**A wanted effective hole mass for LaTa2AgO7 (I-4m2) by adjusting the strain along [110] under uniaxial stress**

Sought: the strain along [110] under uniaxial stress that brings the effective hole mass of LaTa2AgO7 (I-4m2) to 4.0 mₑ, within 0.1 mₑ. Each run uses optB88-vdW in CP2K. The calculations start from structures already relaxed with PBEsol. The available settings are -3, -2, -1 and 0 %. No other setting can be run.

First, -3 %: the run gives 3.3 mₑ. The first run used the setting at one end of the range, and its result was too low. Only settings on one side remain, so the next run used -2 %, which gave 3.4 mₑ. The step helped but fell short. Further on, at 0 %, the result is 4.0 mₑ. That result is within the tolerance, and the search stops after three runs.

Each run mentioned above appears in the table below, listed in the order it was made.

| strain (%) | hole mass (mₑ) |
|---|---|
| -3 | 3.3 |
| -2 | 3.4 |
| 0 | 4.0 |